We want the biaxial strain in the (001) plane that brings the Fermi velocity of TaVRu2 (P4/mmm) to 3.724 ×10⁵ m/s. A deviation of up to 0.030 ×10⁵ m/s is accepted. The runs use PBEsol, in VASP. Bear in mind that the runs are limited to -2.25, -1.5, -0.75 and 0 %.

To begin, we take 0 %. This yields 3.525 ×10⁵ m/s. Starting at an extreme setting gave a value that was too low. Only one direction is now open. The next run uses −1.5 % and returns 3.907 ×10⁵ m/s. On a straight line through the last two results, the target lies at about −0.78 %. At −0.75 %, the nearest available setting, we get 3.724 ×10⁵ m/s. This is close enough: 3.724 ×10⁵ m/s at −0.75 %. The search is over after three runs.